We look for the thickness of a hydrogen-capped film with (11-20) faces that brings the minimum direct gap of SiGe (P-6m2) to 1.69 eV, with a tolerance of 0.05 eV. Each run uses PBE in CP2K. Before these calculations, another method, r2SCAN, relaxed the structures. For this task, you pick your runs from 5.9, 7.8, 9.8 and 11.7 Å and from nothing else.

You start at 7.8 Å and obtain 2.27 eV. This lies too high. To learn which way the value moves, a second run at 5.9 Å follows, giving 2.70 eV. The direction was wrong. A run at 9.8 Å, on the opposite side, gives 1.92 eV. Still short of the target, you push on to 11.7 Å. The result is 1.66 eV. This lies within the tolerance, so the search stops.

The table below lists every run described above, in the order in which they were made.

```
thickness (Å)  minimum direct gap (eV)
7.8                               2.27
5.9                               2.70
9.8                               1.92
11.7                              1.66
```